Biaxial strain in the (001) plane needed for a target volume per atom of Ba2ZrTiO6 (Pmm2)

Which biaxial strain in the (001) plane brings the volume per atom of Ba2ZrTiO6 (Pmm2) to 14.627 Å³, within 0.040 Å³? Calculations with PBE, done in VASP 6.6.1, settle this. Only the settings 0, +1, +2 and +3 % can be computed.

Start at +3 %. The run gives 14.929 Å³. The value so far is too high. Since stretching a crystal usually gives it more volume, the next setting is +2 %. It gives 14.736 Å³.

A straight line through the last two runs reaches the target at about +1.4 %. The nearest available setting is +1 %. It gives 14.550 Å³. No setting meets the tolerance. The neighbouring settings +1 % and +2 % give results on either side of 14.627 Å³. Neither is close enough. The closest is +1 %, with 14.550 Å³. A straight line between the two results reaches 14.627 Å³ at about +1.4 %.